It is to be determined at which biaxial strain in the (001) plane the mean nearest-neighbour distance of Ba2Pd5Pt5 (Cmmm) is 2.7642 Å, with a tolerance of 0.0006 Å. PBEsol calculations in Quantum ESPRESSO are used for this. Calculations can be carried out only at the following settings: -2.25, -1.5, -0.75 and 0 %.

A first run was made at 0 %, giving 2.7655 Å. The result so far is too high. Given that stretching a crystal usually moves its atoms apart, the appropriate next setting is -0.75 %, and the value obtained with it is 2.7640 Å. The tolerance is met, so the search is ended here. The setting that would give exactly 2.7642 Å is estimated at about -0.650 % by interpolation between the runs.